## Candidates among crystals of three elements for a specified effective hole mass

This brief looks among 13 crystals of three elements for one with an effective hole mass of 0.37 mₑ, with a tolerance of 0.05 mₑ. Runs use LDA in SIESTA, one candidate at a time. I start from the band gaps of the candidates, which earlier calculations provide:

```json
[
  {"candidate": "Sc2AlN3 (Immm)", "band gap (eV)": 0.3},
  {"candidate": "SiGeO4 (Cmmm)", "band gap (eV)": 2.9},
  {"candidate": "Ca2SiO4 (I4/mmm)", "band gap (eV)": 4.2},
  {"candidate": "ScNbO4 (Cmmm)", "band gap (eV)": 2.0},
  {"candidate": "ScGaN2 (P-4m2)", "band gap (eV)": 2.1},
  {"candidate": "LiAgCl2 (R-3m)", "band gap (eV)": 2.6},
  {"candidate": "Na4H3I (Pm-3m)", "band gap (eV)": 2.8},
  {"candidate": "GaInS2 (P6_3mc)", "band gap (eV)": 1.0},
  {"candidate": "B4P3N (Cm)", "band gap (eV)": 0.4},
  {"candidate": "HfSiO4 (Cmmm)", "band gap (eV)": 1.7},
  {"candidate": "Ga4As3P (Cm)", "band gap (eV)": 0.8},
  {"candidate": "Mg6HgTe7 (R3m)", "band gap (eV)": 1.1},
  {"candidate": "NaTlI2 (P4/mmm)", "band gap (eV)": 1.6}
]
```

Earlier results for crystals of three elements show that those with a larger band gap mostly have a larger effective hole mass. I use this to guide the choice.

The first candidate is HfSiO4, and its effective hole mass comes out as 1.61 mₑ. The result is above the target. Next is Sc2AlN3, whose band gap is smaller at 0.3 eV. It gives 0.40 mₑ. It matches the target of 0.37 mₑ, and I stop after two runs.